This entry searches 12 crystals that contain tellurium for a minimum direct gap of 2.63 eV, allowing a deviation of 0.07 eV. Each candidate is calculated separately with PBEsol+U in VASP. All structures used here were first relaxed with PBEsol.

Each candidate is listed below with its mean atomic mass, a quantity already known:

```
candidate   structure  mean atomic mass (u)
Li2Cu2TeO6       C2/m                    33
Zn2Cd2Te3S         Cm                    96
Zn5Te4Se          I-4                    92
Zn2Be2Te3S         Cm                    70
Zn2TeSe          P3m1                    84
Na2Cu2TeO6       C2/m                    36
Cu2Ag2TeO6       C2/m                    51
MgZnHgTe3        Imm2                   112
Zn4Te2SeS        Amm2                    78
Zn5Te3Se2         R3m                    87
Mg4Te2SeS        Amm2                    58
Mg2Zn2Te3S         Cm                    74
```

Among crystals that contain tellurium, a higher mean atomic mass has generally gone together with a smaller minimum direct gap in earlier results, and the search makes use of this.

The first candidate is Zn2Be2Te3S, for which the minimum direct gap comes out as 1.44 eV. Since the value is too low, Li2Cu2TeO6 is calculated next, its mean atomic mass (33 u) being lower. The result is 2.62 eV. Its value lies within the tolerance, and this crystal is accordingly the one that was sought. The search required two runs.